**Bi2TeSe2 (R-3m): adjusting the share of Se replaced by S to reach a given lattice parameter b**

In this exercise we ask at which share of Se replaced by S the lattice parameter b of Bi2TeSe2 (R-3m) reaches 4.1822 Å, within 0.0030 Å. We answer the question with PET-OMat-S+D3(BJ) calculations in UPET 0.3.1. The set of possible settings is fixed: runs can be made at 0, 33.3, 66.7, 83.3 and 100 %, but not at any other value.

A first run at 100 % gives a value of 4.1723 Å. Run one took an extreme setting and fell short. Settings on one side are all that is left. Trying 83.3 % gives 4.1803 Å. This meets the target of 4.1822 Å within the tolerance, and the search is complete.